Finding the biaxial strain in the (0001) plane at which ScIn3O6 (R3) reaches a target mean nearest-neighbour distance

Target: a mean nearest-neighbour distance of 2.138 Å for ScIn3O6 (R3), with a tolerance of 0.002 Å. We vary the biaxial strain in the (0001) plane and calculate each case with PBEsol in VASP. The available runs are at -1.5, 0, +1.5 and +3 % only.

The first run, at -1.5 %, gives 2.090 Å. So far the result is too low. The physics helps here: stretching a crystal usually moves its atoms apart. Following that, we run +1.5 % and obtain 2.120 Å. Fit a straight line to the last two results and the target lands at roughly +3.3 %. At +3 %, the nearest setting, we get 2.137 Å. That is within the tolerance, so the search stops here.